### Screening crystals that contain strontium by Debye temperature

Which of these 10 crystals that contain strontium has a Debye temperature of 187.3 K, within 6.0 K? I calculate the Debye temperature one candidate at a time, with PBEsol in VASP 6.6.1.

The mean nearest-neighbour distance of every candidate is already known from earlier calculations. I list them here.

| candidate | mean nearest-neighbour distance (Å) |
|---|---|
| BaSrZr2O6 (Fm-3m) | 2.254 |
| Ba4Sr2H3N3 (C2/m) | 2.648 |
| NaSrP (half-Heusler) | 3.023 |
| SrCu2Ge2 (I4/mmm) | 2.609 |
| SrLi4Se2I2 (P4/mmm) | 2.679 |
| SrLi (CsCl type) | 3.626 |
| SrCaW2O8 (I-4) | 1.915 |
| SrYPb6 (Fm-3m) | 3.442 |
| SrIF (P6_3/mmc) | 2.779 |
| CsSrF3 (cubic perovskite) | 2.569 |

For crystals that contain strontium, I know from earlier results that the Debye temperature is mostly lower when the mean nearest-neighbour distance is larger. I pick candidates accordingly.

1. I begin with BaSrZr2O6 and get a Debye temperature of 554.6 K.
2. Too high. Moving to a larger mean nearest-neighbour distance, the next choice is SrLi (3.626 Å), which yields 187.3 K.

That matches 187.3 K, so the search ends here.